This memo tracks a search on InBP2 (R3m). The biaxial strain in the (10-10) plane is varied until the strain normal to the plane is -1.0 % within 0.2 %. All runs use PBE in VASP. Runs are possible at -3, -1.5, +1.5 and +3 % only.

The first run is at -3 %. It gives 2.9 %. The last result was too high. The next step follows because a crystal that is stretched in a plane usually gets thinner across it. It is -1.5 %, which gives 1.3 %. The last two points, joined by a straight line, hit the target near +0.7 %. Next run: +1.5 %. Result: -1.1 %. The result is close enough to -1.0 %. The search ends here, after three runs.